## The biaxial strain in the (10-10) plane at which Sn2SeS (R-3m) reaches a chosen volume per atom

For Sn2SeS (R-3m), the aim was to find the biaxial strain in the (10-10) plane at which the volume per atom reaches 25.234 Å³, to within 0.040 Å³. The calculations were made with TPSS in VASP. Only the settings -3, -2, -1 and 0 % can be run, and no values in between.

I began at 0 %, which gave 25.961 Å³. With the result too high, I relied on the fact that stretching a crystal usually gives it more volume. That points towards -1 %, which gave 25.696 Å³. On a straight line through the two latest runs, the target falls at about -2.7 %. The run at -3 %, the closest available, gave 25.210 Å³. The target is therefore reached at -3 %, where the value is 25.210 Å³. This required three runs.